Among 13 crystals that contain fluorine, one is sought whose mean nearest-neighbour distance equals 2.512 Å, to within 0.020 Å. Candidates are calculated one after another with r2SCAN, using GPAW. Each candidate's mean atomic mass has been determined previously and is shown below.

```
candidate       structure  mean atomic mass (u)
CsWN2F             P4/mmm                  72.8
BaScGeF            P4/nmm                  68.5
Na3GaF6             Fm-3m                  25.3
K2SnF6              P-3m1                  34.5
TaCuBr2F             Pmmm                  84.7
PbHF         half-Heusler                  75.7
K2MgF4             I4/mmm                  25.5
BaF2             fluorite                  58.4
MnClF        half-Heusler                  36.5
K3MgCd2F9           P-3m1                  35.8
Ti4Pb2ClO9F            Cm                  47.3
RbKCa2F6            Fm-3m                  31.9
RbF             rock salt                  52.2
```

Earlier results for crystals that contain fluorine show that those with a higher mean atomic mass mostly have a larger mean nearest-neighbour distance, and this tendency guides the choice of candidates.

The initial candidate, K2SnF6, gives a value of 2.144 Å. Since the value falls short of the target, the search turns to a crystal with a higher mean atomic mass, namely BaScGeF (68.5 u). The result is 2.710 Å. Joining the last two results by a straight line indicates a mean atomic mass of roughly 56.6 u for the target. The nearest remaining candidate is BaF2 (58.4 u), which gives 2.690 Å. As the result is too high, MnClF is chosen next, its mean atomic mass of 36.5 u being lower. It produces 2.509 Å. The result matches the target of 2.512 Å, so this crystal is the one sought, found after four runs.